One of 10 crystals that contain molybdenum is wanted with a transverse speed of sound of 3.55 km/s, within 0.08 km/s. Candidates are calculated one at a time with PET-OMAD-S, using UPET. Previous calculations supply the starting point here, namely the mean nearest-neighbour distance of each candidate:

| candidate | mean nearest-neighbour distance (Å) |
|---|---|
| TaWMo2 (P2/m) | 2.73 |
| TiMo2N (P4/nmm) | 2.19 |
| Mo2AsP (P-6m2) | 2.46 |
| TiMoC2 (P4/mmm) | 2.15 |
| TaMoSi (Fmmm) | 2.55 |
| Ti4Ta2NbMoC8 (Pm) | 2.17 |
| MoSi2 (P6_222) | 2.55 |
| PdMoGe (P-62m) | 2.49 |
| W3Mo (Fm-3m) | 2.73 |
| La3Mo2N3O4 (Immm) | 2.13 |

The choice is guided by a trend seen in earlier results for crystals that contain molybdenum: those with a larger mean nearest-neighbour distance mostly have a lower transverse speed of sound.

For TiMo2N, the first crystal tried, the result is 3.66 km/s.

Being too high, the result points towards a larger mean nearest-neighbour distance, so Mo2AsP is tried next. Its mean nearest-neighbour distance is 2.46 Å, and it yields 3.54 km/s.

That falls inside the tolerance, so this is the crystal the search set out to find.